My aim in this section is to find the biaxial strain in the (001) plane at which AlCuAsBr (I2_12_12_1) attains a density of 3.936 g/cm³, to within 0.008 g/cm³. The calculations were done with PBE, using Quantum ESPRESSO 7.5. Calculations are available only at the following settings: -1.6, -0.8, 0, +0.8 and +1.6 %.

The run at 0 %, with which I began, gives 3.969 g/cm³. The value so far is too high. Since stretching a crystal usually lowers its density, I move to +0.8 %, which gives 3.933 g/cm³. That is close enough to 3.936 g/cm³, and the search is complete.